Finding the biaxial strain in the (001) plane that gives TiAlPt2 (P4/mmm) a target maximum zone-centre phonon frequency without LO shift

We want the maximum zone-centre phonon frequency without LO shift of TiAlPt2 (P4/mmm) to come to 360.45 cm⁻¹, give or take 1.00 cm⁻¹, and we look for the biaxial strain in the (001) plane that does this. Each run is an r2SCAN calculation in VASP. Only -3, -2, -1 and 0 % can be chosen as settings for a run.

We begin with 0 %, which gives 340.70 cm⁻¹.

With the first run at one end of the range giving too low a value, the search can only continue toward the other end. The next step is -2 %, which yields 360.40 cm⁻¹.

That is within the tolerance, and the search ends here.